The question here is at which biaxial strain in the (0001) plane the band gap of AlGa2InO6 (P-3m1) reaches 4.27 eV, within 0.01 eV. We answer it with GLLB-SC calculations in GPAW 26.7.0. The crystal structures had been relaxed with PBEsol before these calculations. Keep in mind that calculations can be run only at -1, -0.5, 0, +0.5 and +1 %, so the answer has to be one of these settings.

Our starting point is 0 %, which gives 4.34 eV.

Since the result is too high and the direction is not yet known, a second run follows at −1 %, giving 4.42 eV.

A straight line through the last two runs reaches the target at about +0.88 %. The nearest available setting is +1 %, which gives 4.27 eV.

This meets the target of 4.27 eV within the tolerance, so no further runs are needed.